Adjusting share of Co replaced by Ir to reach a given mean nearest-neighbour distance in Co2W (cubic Laves)

Goal: a mean nearest-neighbour distance of 2.6647 Å for Co2W (cubic Laves), within 0.0100 Å, set by share of Co replaced by Ir. All runs are PBEsol calculations in the unnamed code. The answer must come from runs at 0, 25, 50, 75 and 100 %, since these are the only settings that can be computed.

The search begins at 25 %, with a result of 2.4819 Å.
The first value was too low. A run at 50 %, made to find the direction, gives 2.5152 Å.
The trend is correct but the target is not reached. At 100 %: 2.6713 Å.
With this result inside the tolerance, the search ends. It took three runs.
The interpolated setting for exactly 2.6647 Å is about 97.9 %.

The table gives every run from the preceding steps, ordered as they were performed.

```
share replaced (%)	mean nearest-neighbour distance (Å)
25	2.4819
50	2.5152
100	2.6713
```